**Search over biaxial strain in the (111) plane for a target strain normal to the plane of LaAlO3 (cubic perovskite)**

To find the biaxial strain in the (111) plane giving LaAlO3 (cubic perovskite) a strain normal to the plane of 0.5 % (tolerance 0.1 %), a series of PET-OMat-S calculations was run in UPET. Settings other than -2, -1, +1 and +2 % cannot be run.

Run 1 at +2 % gives -0.9 %. The current result is too low. Since a crystal that is stretched in a plane usually gets thinner across it, the next run uses +1 %, on the side this indicates. It gives -0.5 %. The result moved toward the target without reaching it, so the setting is taken further to -1 %, giving 0.5 %. The deviation from the target is within the tolerance, which ends the search.